The task is to determine the pressure at which the lattice parameter a of ZnCu2GeSe4 (I-42m) reaches 5.534 Å, within 0.003 Å. This is addressed by calculations with PBEsol in VASP. Only the following settings can be evaluated: 0, 0.5, 1 and 2 GPa.

An initial run is made at 0 GPa and gives 5.562 Å. At this stage the result is too high. It is known that pressure usually shortens the lattice parameters. The search therefore moves to 1 GPa, where the value is 5.536 Å. This meets the tolerance, and the search is complete after two runs.